Screening of crystals that contain tellurium for a target effective electron mass

The aim was to identify, among 16 crystals that contain tellurium, a crystal whose effective electron mass equals 1.34 mₑ to within 0.04 mₑ. Calculations at the PBEsol level were run with VASP 6.6.1 for one candidate at a time. For each candidate, the band gap was determined in earlier calculations. These values are listed in the following table.

\begin{tabular}{lrr}
\hline
candidate & structure & band gap (eV) \\
\hline
Ge5Te3S2 & Cm & 0.42 \\
AlGaCu2Te4 & Pc & 0.52 \\
WMoTeO9 & P3m1 & 1.34 \\
Cd4HgTe5 & Imm2 & 0.32 \\
Li3NbTe3S & R3m & 1.43 \\
Ag2TeO3 & C2/m & 0.93 \\
NbCu3Te3Se & R3m & 0.82 \\
ZnAlSbTe & R3m & 1.07 \\
AlIn3Hg2Te8 & C2 & 0.61 \\
Ca3PbTe4 & Pm-3m & 1.21 \\
Zn5HgTe6 & Cm & 0.81 \\
BaPdTe & I4\_1md & 0.34 \\
KLuTe2 & R-3m & 1.14 \\
Zn8Te4Se3S & I-4m2 & 0.88 \\
ZnCd5TeSe5 & Cm & 0.37 \\
ZnTe & R3m & 1.25 \\
\hline
\end{tabular}

The selection is guided by earlier results for crystals that contain tellurium, in which a larger band gap mostly went with a larger effective electron mass.

The search was started with ZnCd5TeSe5. Its effective electron mass was found to be 0.05 mₑ. A result below the target was obtained, so Li3NbTe3S was selected, having a larger band gap of 1.43 eV. The calculation gave 1.36 mₑ. The target of 1.34 mₑ is thus met within the tolerance, and the search is concluded after two runs.